# Screening films that contain strontium for a target ionisation energy

This study searches among 9 films that contain strontium for one with an ionisation energy of 7.7 eV, to within 0.1 eV, calculating candidates one by one with PBEsol in VASP 6.6.1. The table below gives the band gap of each candidate, taken from earlier calculations.

```
candidate        crystal structure                     film  band gap (eV)
SrAs2O6(11-20)               P-31m                    7.4 Å            2.5
SrCd2SbP(11-20)               P3m1                    6.8 Å            0.4
Sr3P4(010)                    Fdd2                    8.6 Å            1.0
SrAlGaSe4(101)              P4/nbm                    7.2 Å            1.9
SrCaPdO3(001)                    –  13 Å, Ca at the surface            0.4
SrSe(110)                rock salt                   15.4 Å            1.7
SrF2(111)                 fluorite                   10.0 Å            6.5
BaSrI2F2(11-20)               R-3m                    6.4 Å            3.2
Sr3Cd2S5(001)                    –  15 Å, Cd at the surface            0.4
```

In earlier results for films that contain strontium, candidates with a larger band gap have mostly had a higher ionisation energy. This is used here to narrow the choice. The first calculation, for SrSe(110), yields an ionisation energy of 4.1 eV. The value is below the target. The next candidate therefore has a larger band gap: SrF2(111), at 6.5 eV, gives 7.7 eV. That value is close enough to the target of 7.7 eV, so this crystal is the one sought.